**Finding the biaxial strain in the (110) plane at which LiNi2Sn (Heusler) reaches a target in-plane stress**

This search varies the biaxial strain in the (110) plane for LiNi2Sn (Heusler) until its in-plane stress comes within 0.40 GPa of -4.26 GPa. Each run uses PBE in VASP 6.6.1. Runs are possible only at -2, -1, +1 and +2 %.

A run at -1 % opens the search with -2.01 GPa. The current result is too high. It is known that more stretching needs more tensile stress. This points to -2 %, which gives -4.27 GPa. The result is close enough to the target of -4.26 GPa. The search stops here.